## Determination of the strain along [100] under uniaxial stress yielding a specified mean nearest-neighbour distance for Si13Ge3 (Cm)

Calculations with Tersoff in LAMMPS were used to find the strain along [100] under uniaxial stress at which Si13Ge3 (Cm) attains a mean nearest-neighbour distance of 2.3548 Å, within 0.0010 Å. The settings available for the runs are limited to -2, -1, 0, +1 and +2 %.

At 0 %, the first calculation yielded 2.3609 Å. Because stretching a crystal usually moves its atoms apart, a value that is too high indicates on which side the next setting should lie. Accordingly, -2 % was tried, with a result of 2.3457 Å. According to a straight line through the two latest results, the target lies at about -0.8 %. At -1 %, the nearest possible setting, 2.3544 Å was obtained. The target of 2.3548 Å was thus met within the tolerance, and no further runs were made.